### Finding the strain along [001] under uniaxial stress that gives Ni3PtSi4 (Pm) a wanted mean nearest-neighbour distance

The question is which strain along [001] under uniaxial stress gives Ni3PtSi4 (Pm) a mean nearest-neighbour distance of 2.304 Å, to within 0.001 Å, and it is answered by r2SCAN calculations in the unnamed code. Here the available settings are -2.4, -1.2, 0, +1.2 and +2.4 %, and results exist for no others.

A first calculation at 0 % yields 2.300 Å. The result up to now is too low. It is known that stretching a crystal usually moves its atoms apart, so the setting should be changed in that sense, and we therefore try +2.4 %, obtaining 2.308 Å. A linear estimate based on the last two runs gives about +1.2 %. The nearest possible setting, +1.2 %, yields 2.304 Å. With this result inside the tolerance, the search is finished.

The table below lists every run described above, in the order in which it was carried out.

| strain (%) | mean nearest-neighbour distance (Å) |
|---|---|
| 0 | 2.300 |
| 2.4 | 2.308 |
| 1.2 | 2.304 |